For TiSn2Se2S4 (P3m1), the mean nearest-neighbour distance should come to 2.560 Å, within 0.001 Å, and the task is to find the shear strain between [1-100] and [0001] that does this. Calculations are made with rev-vdW-DF2 in VASP 6.6.1. The setup allows runs at 0, +2.25, +4.5 and +6.75 %, with no settings in between or beyond these.

Starting at 0 %, the calculation gives 2.571 Å.

The starting point was the extreme setting, and the value it produced was too high. Because no setting lies further out, the remaining candidates are all on one side. Running +2.25 % gives 2.560 Å.

This lies within the tolerance of the target, so the search ends here.